### HfTi3Se8 (C2/m): mean nearest-neighbour distance as a function of biaxial strain in the (001) plane

A search was made for the biaxial strain in the (001) plane that brought the mean nearest-neighbour distance of HfTi3Se8 (C2/m) to 2.527 Å, within 0.001 Å, using calculations with r2SCAN in VASP 6.6.1. Runs were possible only at the following settings: -0.75, 0, +0.75 and +1.5 %.

The search began at 0 %, where the result was 2.523 Å. The current value was too low, and because stretching a crystal usually moves its atoms apart, the search turned to the side this implied. At +1.5 % the result was 2.532 Å. A straight line through the last two results reached the target at about +0.67 %. The nearest available setting was +0.75 %, which gave 2.528 Å. The value was within the tolerance, so the search concluded after three runs.